Search among films with (100) faces for a given ionisation energy

Of 11 films with (100) faces, the one whose ionisation energy equals 5.858 eV to within 0.200 eV is to be identified. Calculations are done singly, with HSE06@PBE using GPAW. Prior to these calculations, all structures had been relaxed using PBEsol.

For each candidate, the band gap is available from earlier work and is summarised here.

```
candidate       crystal structure             film  band gap (eV)
GeSnO4(100)                  Cmmm           12.9 Å           2.34
AlGaInAs3(100)               Imm2           10.3 Å           1.26
Cd2PbS3(100)                 Imm2            8.4 Å           2.54
Ga3SbAs2(100)                Imm2            4.1 Å           2.00
Si3GeSn2(100)                Imm2  6.2 Å, H-capped           1.67
SnO2(100)                P4_2/mnm           11.9 Å           2.90
SiGe(100)                    Imm2  5.9 Å, H-capped           2.19
AlGa2P3(100)                I-4m2            5.8 Å           1.08
ZnCdO2(100)                Pmn2_1           10.2 Å           2.16
CsCNO(100)                   Pnma            3.9 Å           5.71
BaHCl(100)                 P4/nmm            4.3 Å           4.99
```

For films with (100) faces, previous results indicate that the ionisation energy is mostly higher when the band gap is larger. This is used to order the candidates.

1. The search began with BaHCl(100). Its ionisation energy came out as 6.124 eV.
2. Too high. Following the rule of thumb, SnO2(100) was chosen next for its smaller band gap of 2.90 eV, and it gave 9.302 eV.
3. For SnO2(100), the result moved in the wrong direction. This shows that the band gap is not all that matters. The search continues with the remaining candidates. As the value is too high, the search moved to a smaller band gap, choosing AlGa2P3(100) (1.08 eV). The calculation gave 5.958 eV.

This identifies the crystal in question, and no further candidates were examined.